Finding a suitable mean nearest-neighbour distance among crystals of space group P2_13

This page records a search among 16 crystals of space group P2_13 for a mean nearest-neighbour distance of 2.3412 Å (tolerance 0.0200 Å). Each candidate was calculated individually with PET-MAD-S 1.6 as implemented in UPET 0.3.1. The mean atomic mass is available for all candidates and is tabulated here.

| candidate | mean atomic mass (u) |
|---|---|
| CaPt | 117.58 |
| LiPt | 101.01 |
| GaHg | 135.16 |
| IrSi | 110.15 |
| CoGe | 65.78 |
| PdBiSe | 131.46 |
| PdSi | 67.25 |
| MgPt | 109.69 |
| RhSn | 110.81 |
| PtBiTe | 177.22 |
| AlPt | 111.03 |
| BaPtGe | 135.01 |
| ZrSb | 106.49 |
| OsSi | 109.16 |
| PdAsSe | 86.77 |
| AlCo | 42.96 |

In earlier results for crystals of space group P2_13, crystals with a higher mean atomic mass have mostly shown a larger mean nearest-neighbour distance. This observation is used to choose among the candidates.

The search begins with LiPt, which gives 2.4153 Å.

The next candidate is PdAsSe, selected for its lower mean atomic mass of 86.77 u, since the previous value was too high. Its result is 2.4642 Å.

With PdAsSe, the result departed from the target despite the rule of thumb. Other factors besides the mean atomic mass evidently play a part, and the search goes on. The next candidate is PdSi, selected for its lower mean atomic mass of 67.25 u, since the previous value was too high. Its result is 2.5381 Å.

Against the rule of thumb, PdSi takes the result further from the target. This indicates that the mean atomic mass does not account for everything, and the search is continued. As the result exceeds the target, the search moves to a lower mean atomic mass. The next candidate, AlCo (42.96 u), yields 2.3573 Å.

This is the crystal that was looked for, and the search concludes after four runs.